At which biaxial strain in the (001) plane does the volume per atom of CaTa3Pb2O9 (P4/mmm) reach 13.354 Å³, within 0.010 Å³? Calculations with PET-MAD-S 1.6 in UPET answer the question. Calculations are available only at -0.5, 0, +0.5 and +1 %.

The search begins at 0 %, which gives 13.154 Å³. The value found up to this point is too low. Stretching a crystal usually gives it more volume, so the search moves to +0.5 %, where the result is 13.253 Å³. The last two runs, joined by a straight line, point to about +1.01 %. The nearest setting on offer is +1 %. It gives 13.352 Å³. Since the value is now within the tolerance, no further runs are needed. The search took three runs in all.